Here the task is to tune the share of O replaced by S until the mean nearest-neighbour distance of MgO (rock salt) is 2.33 Å, within 0.03 Å. The runs are done with SevenNet-l3i5 in SevenNet. Keep in mind that runs exist for 0, 25, 50 and 100 % only.

Our first run is at 50 %. The result is 2.38 Å. That is too high. One run does not show which way to go, so the second run is at 25 %. It gives 2.25 Å. So 25 % and 50 % bracket the target of 2.33 Å, yet neither result is close enough. The nearer one is 50 %, giving 2.38 Å. If we draw a straight line between the two results, it reaches the target at roughly 40 %.